Calculations with PET-OMAD-S+D3(BJ) in UPET were used to determine at which share of Zn replaced by Mg the lattice parameter a of ZnSiN2 (R3m) comes to 3.0411 Å, within 0.0010 Å. Runs are available at 0, 33.3, 66.7 and 100 % and at no other settings, which means the setting in question can only be one of these.

The initial run is made at 100 % and gives 3.0592 Å. With the first run placed at an extreme setting and its result too high, the remaining choices all lay on one side of it. The search therefore continued with 33.3 %, and the result there was 3.0328 Å. A linear estimate from the last two results places the target near 54 %. The closest setting available is 66.7 %, where the value is 3.0415 Å. That is close enough to 3.0411 Å to fall within the tolerance, and no further runs were needed.